This search examines 16 crystals of four elements for a minimum direct gap of 2.21 eV, with a tolerance of 0.10 eV. Each candidate is calculated individually with r2SCAN, using the unnamed code. The table below lists the mean nearest-neighbour distance of the candidates, taken from earlier calculations.

<table>
<tr><th>candidate</th><th>mean nearest-neighbour distance (Å)</th></tr>
<tr><td>TaAlPb2O6 (Fm-3m)</td><td>2.105</td></tr>
<tr><td>SrSn2PbO6 (P4/mmm)</td><td>2.199</td></tr>
<tr><td>MgCd5Te4Se2 (P3m1)</td><td>2.747</td></tr>
<tr><td>Cd2PbSe2S (P-3m1)</td><td>2.847</td></tr>
<tr><td>KLaSn2O6 (Pmm2)</td><td>2.183</td></tr>
<tr><td>Ti2SiGeO8 (I-4m2)</td><td>1.726</td></tr>
<tr><td>MgGaInTe4 (I-4)</td><td>2.692</td></tr>
<tr><td>LaLuZr2O7 (Imma)</td><td>2.137</td></tr>
<tr><td>YSc2Ga2N5 (R-3m)</td><td>2.216</td></tr>
<tr><td>Ag5PS4Cl2 (Amm2)</td><td>2.342</td></tr>
<tr><td>GaInAg2Te4 (I-4)</td><td>2.704</td></tr>
<tr><td>SrCaHf2O6 (Cmmm)</td><td>2.166</td></tr>
<tr><td>YMg2TaO6 (P4/mmm)</td><td>2.127</td></tr>
<tr><td>Mg5TeSe3S (Imm2)</td><td>2.571</td></tr>
<tr><td>ScAlInN3 (P3m1)</td><td>2.176</td></tr>
<tr><td>Sr4RhSbO8 (C2/m)</td><td>2.123</td></tr>
</table>

For crystals of four elements, earlier results indicate that the minimum direct gap is mostly smaller where the mean nearest-neighbour distance is larger. This trend is used to choose the next candidate.

1. MgCd5Te4Se2 is calculated first. Its minimum direct gap is 0.91 eV.
2. Since the result is too low, the search moves to a smaller mean nearest-neighbour distance. The candidate Ag5PS4Cl2, whose mean nearest-neighbour distance is 2.342 Å, gives 2.12 eV.

This result matches the target within the tolerance, so the crystal is the one being looked for. The search required two runs.